Which of 8 bromine-doped crystals that contain sulfur has a substitution energy of 1.86 eV, within 0.10 eV? To find out, we calculate the substitution energy for one candidate after another with PBE in GPAW 26.7.0. Earlier calculations already give the change in volume per atom of each candidate, as listed in the table below.

```
candidate  crystal structure                                                               defect  change in volume (%)
AlInS3                   R3c                                           Br-doped, cell of 30 atoms                 3.203
SnS2                   Fd-3m                                           Br-doped, cell of 24 atoms                 1.836
Hf2S                P6_3/mmc                                           Br-doped, cell of 24 atoms                 1.057
HfSnS4                  Imma                                           Br-doped, cell of 24 atoms                 2.781
Hf2CS                   R-3m                                           Br-doped, cell of 28 atoms                 1.729
Li2S                    Immm  Br-doped, +3.6% biaxial strain in the (110) plane, cell of 24 atoms                 1.269
Ge2Se3S                   C2    Br-doped, +2% biaxial strain in the (100) plane, cell of 36 atoms                 1.782
LiGaS2                 I-42d                                           Br-doped, cell of 32 atoms                 2.502
```

For bromine-doped crystals that contain sulfur, earlier results suggest that the change in volume per atom and the substitution energy mostly move in opposite directions, so those with a larger change in volume per atom tend to have a lower substitution energy. This guides the choice.

The search begins with Br-doped HfSnS4, at −0.65 eV.

Below target. The next choice is Br-doped Hf2S, with a smaller change in volume per atom of 1.057 %. Its result is 2.52 eV.

A straight line through the last two results puts the target at a change in volume per atom of about 1.416 %. Of the remaining candidates, Br-doped Li2S comes nearest with 1.269 %, and it gives 1.88 eV.

This crystal meets the tolerance, and the search closes after three runs.